The question is at which biaxial strain in the (0001) plane the mean nearest-neighbour distance of LaAlO3 (R-3c) reaches 2.0441 Å, within 0.0010 Å. It is answered by calculations with PET-MAD-S 1.6 in UPET. At settings other than -1, 0, +1 and +2 %, no runs could be done.

The calculation at 0 % serves as a starting point and gives 2.0265 Å. It is known that stretching a crystal usually moves its atoms apart. With the current value too low, the search therefore moves to +1 %, where the result is 2.0354 Å. A straight line through the last two runs reaches the target at about +2.0 %. The nearest available setting is +2 %, which gives 2.0448 Å. With this value the tolerance is met, and the search is complete.